# Selecting from crystals of space group P3m1 by their band gap

Using PBE0 in VASP, we calculate the band gap of 12 crystals of space group P3m1 one at a time until one comes to 4.181 eV, within 0.080 eV. The crystal structures had been relaxed with PBE before these calculations. Each candidate comes with a known mean atomic mass, as listed below.

```json
[
  {"candidate": "AlIn2As3", "mean atomic mass (u)": 80.23},
  {"candidate": "Mg2Hg2TeSe3", "mean atomic mass (u)": 101.79},
  {"candidate": "Mg2Cd2TeSe3", "mean atomic mass (u)": 79.74},
  {"candidate": "Mg2Zn2TeSe3", "mean atomic mass (u)": 67.99},
  {"candidate": "LiGaSeS", "mean atomic mass (u)": 46.92},
  {"candidate": "Al3As2P", "mean atomic mass (u)": 43.63},
  {"candidate": "MgZn2Se3", "mean atomic mass (u)": 65.33},
  {"candidate": "MgZn2S3", "mean atomic mass (u)": 41.87},
  {"candidate": "AlBBiAs", "mean atomic mass (u)": 80.42},
  {"candidate": "B2SbAs", "mean atomic mass (u)": 54.58},
  {"candidate": "Zn2TeSe", "mean atomic mass (u)": 84.33},
  {"candidate": "Hg3SeS2", "mean atomic mass (u)": 124.14}
]
```

To choose the next candidate, we rely on a trend seen in earlier results for crystals of space group P3m1: a higher mean atomic mass mostly comes with a smaller band gap.

Starting with B2SbAs, we get 1.934 eV. The value is too low. MgZn2S3 has a lower mean atomic mass, namely 41.87 u, so it comes next, giving 4.146 eV. This crystal meets the target of 4.181 eV within the tolerance, which ends the search after two runs.